This search looks for the uniaxial strain along z that gives Ir (fcc) a volume per atom of 13.89 Å³. The tolerance is 0.01 Å³. Each run uses LDA in the unnamed code. Only -3, -2.5, -1.5, -1, -0.5, 0, +0.5, +1, +2, +2.5 and +3 % can be used. Other settings are not available for runs.

The first run is at -1.5 %. It gives 13.64 Å³. The value so far is too low. It is known that stretching a crystal usually gives it more volume. The next setting is therefore -1 %. It gives 13.71 Å³. A straight line through the last two runs reaches the target at about +0.29 %. The nearest available setting is +0.5 %. It gives 13.92 Å³. Between -1 % and +0.5 %, the value passes the target. The run at 0 % splits that range. It yields 13.85 Å³. The search ends without a match. The results for 0 % and +0.5 % bracket 13.89 Å³. No setting lies between them. Neither is close enough. The best is +0.5 %, which gives 13.92 Å³. A line through both results crosses the target near +0.29 %.